The question here is at which strain along [110] under uniaxial stress the band gap of GaIn3P4 (P-43m) reaches 0.526 eV, within 0.004 eV. I answered it with PBE calculations in ABINIT 10.8.3. I should say that runs are possible at -3, -2, -1 and 0 % and at nothing in between.

The first run was at −1 %, with a result of 0.590 eV.

That is too high, and from one run alone it isn't clear which way to go, so the second run was at −3 %. It gave 0.527 eV. That meets the target within the tolerance, so there was no need to go further. In all, the search used two runs.